Using VASP with rSCAN, we calculate the volume per atom of 13 crystals with the wurtzite structure one at a time, until one reaches 34.940 Å³ within 0.700 Å³.

The table below lists the mean atomic mass of each candidate, which is already known.

| candidate | mean atomic mass (u) |
|---|---|
| SiSn | 73 |
| BP | 21 |
| InAs | 95 |
| InSb | 118 |
| AlSb | 74 |
| InP | 73 |
| AlN | 20 |
| LaN | 76 |
| ZnS | 49 |
| GaAs | 72 |
| InN | 64 |
| MgO | 20 |
| MgSe | 52 |

The choice is guided by earlier results for crystals with the wurtzite structure: where the mean atomic mass is higher, the volume per atom is mostly larger as well.

First up is BP: 11.592 Å³.

Since the result falls short, the next pick has a higher mean atomic mass: InSb at 118 u, yielding 35.286 Å³.

That matches the target of 34.940 Å³, and the search among crystals stops here.